For ZnS (zinc blende), we look for the pressure that gives a density of 4.618 g/cm³ within 0.020 g/cm³. The density is calculated with PBEsol+D3, using SIESTA. The available settings are 0, 3, 6, 9 and 12 GPa. Values between them cannot be run.

Run 1 is at 0 GPa and gives 4.228 g/cm³. At this point the result is too low. It is known that pressure raises the density. Applying this, the next setting is 6 GPa, and the run gives 4.497 g/cm³. A linear estimate from the last two runs puts the target near 8.7 GPa. We use the closest available setting, 9 GPa. It gives 4.618 g/cm³. This lies within the tolerance around the target, and the search is complete after three runs.